### Candidate search by density across crystals that contain platinum

Target: a density of 11.722 g/cm³, within 0.400 g/cm³, among 13 crystals that contain platinum. Each candidate is calculated in turn with PBEsol in VASP 6.6.1.

Each candidate's mean atomic mass is available beforehand, as listed here.

| candidate | mean atomic mass (u) |
|---|---|
| PtRhSi (half-Heusler) | 108.69 |
| Pt3Rh (Cmmm) | 172.04 |
| NiPtSi (P-62m) | 93.95 |
| Cu2AgPt (R3m) | 107.51 |
| ZrPtSn2Se8 (C2/m) | 96.29 |
| Cr3Pt2Re3 (Amm2) | 138.10 |
| Co4PdPt2Ru (P2/m) | 104.17 |
| ZrPtGe2 (Pmn2_1) | 107.89 |
| AlCoPt (half-Heusler) | 93.67 |
| InHgPt (P3m1) | 170.16 |
| PtMoS4 (Imma) | 69.88 |
| NdPt2Si2 (I4/mmm) | 118.11 |
| Pt6SiGe3 (C2/m) | 141.65 |

Within crystals that contain platinum, the mean atomic mass and the density have tended to rise together: those with a higher mean atomic mass mostly have a higher density. This informs the choice. Cr3Pt2Re3 was calculated first and gives 16.920 g/cm³. That is too high, so a crystal with a lower mean atomic mass is next: ZrPtSn2Se8, with a mean atomic mass of 96.29 u. It gives 6.348 g/cm³. From the last two results, a linear estimate calls for a mean atomic mass of roughly 117.54 u. Next is NdPt2Si2, with 118.11 u, returning 11.444 g/cm³. This is the crystal the search was looking for, so it ends here.